### Matching a wanted band gap within sheets that contain tin

Which of 10 sheets that contain tin has a band gap of 0.62 eV, within 0.05 eV? The band gap is calculated for one candidate at a time with optB86b-vdW in VASP.

The table below lists the mean nearest-neighbour distance of each candidate, taken from earlier calculations.

| candidate | form | mean nearest-neighbour distance (Å) |
|---|---|---|
| SnS2 | 3 layers | 2.590 |
| ReSnSe2S2 | single layer | 2.477 |
| SnTe | single layer | 2.918 |
| WSnSe2S2 | single layer | 2.493 |
| SnTeS | parallel, Te over Te | 2.748 |
| SnS | single layer | 2.581 |
| MoSnSe2S2 | single layer | 2.496 |
| TiSnSe3S | single layer | 2.543 |
| SnSeS | turned 180°, S over S | 2.649 |
| SnSe | 3 layers | 2.755 |

Earlier results for sheets that contain tin show that those with a larger mean nearest-neighbour distance mostly have a larger band gap. The next candidate is chosen with this in mind. Starting with SnTeS, the calculated band gap is 0.00 eV. The last result falls short of the target, so SnTe is calculated next, with a larger mean nearest-neighbour distance of 2.918 Å. It gives 0.67 eV. This value matches 0.62 eV within the tolerance, so this crystal is the one that was looked for.